Our aim is to find the share of Cu replaced by Ag at which ZrZnCu2Se4 (I-42m) has an onset of strong absorption of 4.300 eV, within 0.010 eV. To this end we carry out a series of PBEsol (shifted to the MN15 gap) calculations in VASP. The calculations, however, can be carried out only at 0, 25, 50, 75 and 100 %, so any answer has to come from among these settings.

Starting at 25 %, we obtain 4.188 eV. This is too low, and a single run does not tell us which way to move, so we make a second run at 75 %. It gives 4.269 eV. Fitting a straight line to the last two points, we expect the target at about 94 %, so the next run is at 100 %, the nearest available setting. It yields 4.324 eV. Between the neighbouring settings 75 % and 100 % the result passes through the target of 4.300 eV, but neither of them lands within the tolerance. The best we can offer is 100 %, at 4.324 eV. A straight line through the two results suggests that the target corresponds to roughly 89 %.